Finding a crystal with a wanted bulk modulus among crystals of space group P-6

Which of 12 crystals of space group P-6 has a bulk modulus of 112.1 GPa, within 6.0 GPa? To find out, I calculated the bulk modulus of the candidates one at a time with MACE-MPA-0 in MACE. The table below lists the mean nearest-neighbour distance of each candidate, as known from earlier calculations.

| candidate | mean nearest-neighbour distance (Å) |
|---|---|
| Zr12AlInCo2Sb2 | 2.799 |
| Co3Mo3SiGe2 | 2.389 |
| Nb5VN6 | 2.073 |
| Pd3Ru3Si2Ge | 2.475 |
| Ta3Pt3SiGe2 | 2.505 |
| TaNb5C6 | 2.157 |
| Zr6AlGaCo | 2.763 |
| Ti3Ni3SiGe2 | 2.429 |
| Co4AgRh | 2.534 |
| Ta2VN3 | 2.039 |
| Ta3Ru3SiGe2 | 2.528 |
| Sc3CuTeSeS3 | 2.397 |

In earlier results for crystals of space group P-6, the mean nearest-neighbour distances and bulk moduli mostly move in opposite directions, a larger mean nearest-neighbour distance going with a lower bulk modulus. I used this when choosing among the candidates.

Starting with Ti3Ni3SiGe2, I obtained a bulk modulus of 154.7 GPa. The result being too high, the next candidate was Ta3Ru3SiGe2, which has a larger mean nearest-neighbour distance (2.528 Å). It gave 226.8 GPa. With Ta3Ru3SiGe2 the result moved the wrong way, contrary to expectation from the mean nearest-neighbour distance. Other factors evidently play a part, and I carried on with the search. As the value was too high, I moved to Zr12AlInCo2Sb2, whose mean nearest-neighbour distance of 2.799 Å is larger. It gave 107.5 GPa. This crystal is therefore the one sought, found after three runs.